## Tuning the density of AuSbAsCl (P3m1) through the pressure

Using PBE+D3(BJ) in GPAW 26.7.0, we search for the pressure at which the density of AuSbAsCl (P3m1) equals 8.38 g/cm³ to within 0.04 g/cm³. We should keep in mind that runs are possible only at 0, 2, 4 and 6 GPa.

Starting at 0 GPa, we obtain 7.82 g/cm³. To correct a value that is too low, we use the fact that pressure raises the density. It points to 2 GPa as the next setting, for which we find 8.15 g/cm³. If we draw a straight line through the last two results, it meets the target at roughly 3.4 GPa. We therefore run at 4 GPa, the closest setting available, and obtain 8.38 g/cm³. This meets the target of 8.38 g/cm³ within the tolerance, which brings the search to an end.

It is helpful to see the whole sequence at once, so the table below gives each run described above in the order in which it was carried out.

```
pressure (GPa),density (g/cm³)
0,7.82
2,8.15
4,8.38
```